The ionisation energy was to come to 4.03 eV, within 0.10 eV, for one of 14 films with (11-20) faces. The candidates were calculated singly with HSE06@PBE in GPAW. Relaxation of the structures had been done with LDA, ahead of the calculations listed here.

The table below lists the band gap of each candidate, taken from earlier calculations.

\begin{tabular}{lrrr}
\hline
candidate & crystal structure & film & band gap (eV) \\
\hline
YAgSe2(11-20) & P3m1 & 4.1 Å & 2.85 \\
Ga3AsP2(11-20) & P3m1 & 3.9 Å & 2.42 \\
MgCdS2(11-20) & P3m1 & 8.1 Å & 3.60 \\
MgHgSe2(11-20) & P3m1 & 6.4 Å & 2.56 \\
RbLiO(11-20) & P6\_3/mmc & 5.1 Å & 2.55 \\
ZnTe(11-20) & wurtzite & 4.2 Å & 3.55 \\
GaP(11-20) & wurtzite & 7.6 Å & 2.44 \\
Zn2SeS(11-20) & P3m1 & 3.8 Å & 3.95 \\
YAlO3(11-20) & P3m1 & 9.9 Å & 4.39 \\
Zn2TeSe(11-20) & P3m1 & 6.1 Å & 2.93 \\
NaCNO(11-20) & R3m & 3.5 Å & 6.23 \\
ZnCdSe2(11-20) & R3m & 4.1 Å & 3.05 \\
NaSnP(11-20) & P6\_3mc & 5.8 Å & 1.45 \\
HfSiC2(11-20) & P3m1 & 5.0 Å & 1.16 \\
\hline
\end{tabular}

The choice was guided by earlier results for films with (11-20) faces, in which a larger band gap mostly went with a higher ionisation energy. The search began with Zn2TeSe(11-20), which gave 6.13 eV. Since the value exceeded the target, HfSiC2(11-20), with its smaller band gap of 1.16 eV, was taken next, giving 3.98 eV. That result was within the tolerance, and the search among the crystals ended with this one.